This section searches 13 crystals that contain molybdenum for a phonon-limited resistivity at 300 K of 5.42 μΩ cm, within 1.00 μΩ cm. Calculations are done individually with the unnamed code, using r2SCAN.

Values of Fermi velocity for each candidate, from earlier calculations, are listed below.

| candidate | structure | mean Fermi velocity (×10⁵ m/s) |
|---|---|---|
| Ti2GaMo | P4/mmm | 3.9 |
| TaWMo2 | F-43m | 7.6 |
| Ti2CuMo | Heusler | 3.7 |
| ZrNbMo2 | Heusler | 5.4 |
| MoN | WC type | 6.5 |
| TiIrWMo | F-43m | 3.8 |
| WMoN | R3m | 4.0 |
| WMo3 | P4/mmm | 4.9 |
| Nb2Mo | P-3m1 | 5.6 |
| TiMo3 | Immm | 5.1 |
| Ta2Mo | I4/mmm | 5.0 |
| AlWMoC | P3m1 | 3.5 |
| WMoSiC | P3m1 | 4.6 |

For crystals that contain molybdenum, earlier results indicate that a higher Fermi velocity mostly goes with a lower phonon-limited resistivity at 300 K. The next candidate is chosen on this basis. WMoSiC is calculated first and gives 23.14 μΩ cm. The result exceeds the target. The next candidate has a higher Fermi velocity: MoN (6.5 ×10⁵ m/s), which gives 22.90 μΩ cm. Too high. Moving to a higher Fermi velocity, the next run is TaWMo2 (Fermi velocity 7.6 ×10⁵ m/s), with a result of 5.31 μΩ cm. The crystal therefore matches the target, and no further candidates are needed.